**Adjustment of pressure to set the band gap of BAs (zinc blende)**

The pressure at which BAs (zinc blende) has a band gap of 1.137 eV (tolerance 0.008 eV) is determined from a series of GFN1-xTB calculations with tblite 0.8.0. Calculations are available only at 0, 3, 6, 9 and 12 GPa.

Starting at 6 GPa, the value obtained is 1.172 eV. This is too high. The direction of the dependence is not yet known, so a second run is made at 9 GPa. It gives 1.134 eV. The deviation from the target 1.137 eV is within the tolerance, so the search stops here.